11 crystals of space group Fmm2 that contain antimony are candidates. Target lattice parameter b: 12.067 Å, within 0.100 Å. Each is calculated in turn with PET-MAD-S 1.6 in UPET. The candidates, with mean atomic mass as already known:

| candidate | mean atomic mass (u) |
|---|---|
| AlIn3Sb2P2 | 84.6 |
| Cu12Sn3Sb | 77.5 |
| Al2Ga2SbAs3 | 67.5 |
| Ga3InSb2As2 | 89.7 |
| AlAg12SiSb2 | 99.6 |
| Pd12Sn3Sb | 109.7 |
| GaIn3Sb2P2 | 90.0 |
| Al3InSb2P2 | 62.7 |
| Ga2In2SbP3 | 73.0 |
| Al2Ga2Sb3As | 79.2 |
| Ag12Sn3Sb | 110.8 |

In earlier results for crystals of space group Fmm2 that contain antimony, the lattice parameter b is mostly larger when the mean atomic mass is higher. This is used to pick candidates.

Beginning with Cu12Sn3Sb, the result is 10.993 Å.

The value lies below the target, and a candidate with a higher mean atomic mass is taken: Ga3InSb2As2 (89.7 u), which gives 8.513 Å.

Contrary to the guide, Ga3InSb2As2 is further off. Mean atomic mass alone does not set the result. Continuing. With the result below the target, I move to Ag12Sn3Sb, whose mean atomic mass of 110.8 u is higher. The calculation gives 12.018 Å.

It is within tolerance, so this is the crystal sought.